## The elastic constant C33 of crystals that contain carbon and a search for a set value

Among 11 crystals that contain carbon, we look for one with an elastic constant C33 of 159 GPa, to within 20 GPa. Candidates are calculated one after another with PET-OMAD-S in UPET.

From earlier calculations, the candidates have the following formation energies:

<table>
<tr><th>candidate</th><th>formation energy (eV/atom)</th></tr>
<tr><td>YTaC2 (R-3m)</td><td>-0.5737</td></tr>
<tr><td>HfNbC2 (P-6m2)</td><td>-0.2191</td></tr>
<tr><td>TaNbCN (R-3m)</td><td>-0.9733</td></tr>
<tr><td>TaNb5CN5 (P3m1)</td><td>-1.1041</td></tr>
<tr><td>Si9C (R3m)</td><td>0.1714</td></tr>
<tr><td>Zr3C2 (R-3c)</td><td>-0.7128</td></tr>
<tr><td>HfW5CN5 (P3m1)</td><td>-0.2533</td></tr>
<tr><td>HfV5CN5 (P3m1)</td><td>-1.1692</td></tr>
<tr><td>Si6GeC7 (R3m)</td><td>-0.1714</td></tr>
<tr><td>ZrZnAgC2 (I-4m2)</td><td>0.5191</td></tr>
<tr><td>HfTi2CN2 (I4/mmm)</td><td>-1.5991</td></tr>
</table>

Earlier results hold a useful trend for crystals that contain carbon. Their elastic constants C33 mostly fall as their formation energies rise, so a higher formation energy points to a lower elastic constant C33, and this guides the choice.

The calculation for HfNbC2, the first candidate, gives 594 GPa.

Too high, so we move to a higher formation energy. For ZrZnAgC2, with 0.5191 eV/atom, the result is 153 GPa.

Its value matches the target of 159 GPa within the tolerance, so this is the crystal we were looking for.